The question was which of 10 crystals that contain oxygen has a minimum direct gap of 6.032 eV, within 0.200 eV. We calculated the minimum direct gap for one candidate at a time with r2SCAN+D3(BJ) in VASP. Before these calculations, all structures had already been relaxed with PBEsol. The mean atomic mass was already known for every candidate and is listed below.

```
candidate,structure,mean atomic mass (u)
SiO2,P6_422,20.03
MgZnO2,Pmn2_1,30.42
CaH2CClO3,C2/m,17.19
Li4SiO4,Cmcm,13.32
GaInCdO4,R3m,51.56
SnSiO4,Cmmm,35.13
ZnN2O6,Pa-3,21.04
SnO2,Fddd,50.24
BaSn2PbO6,P4/mmm,67.79
SiGeO4,Pmn2_1,27.45
```

We used a trend from earlier results for crystals that contain oxygen: those with a higher mean atomic mass mostly have a smaller minimum direct gap. First calculated was SnSiO4, with a minimum direct gap of 2.897 eV. This was too low, so a crystal with a lower mean atomic mass came next: Li4SiO4, whose mean atomic mass is 13.32 u. It gave 6.145 eV. The target was met by Li4SiO4 at 6.145 eV.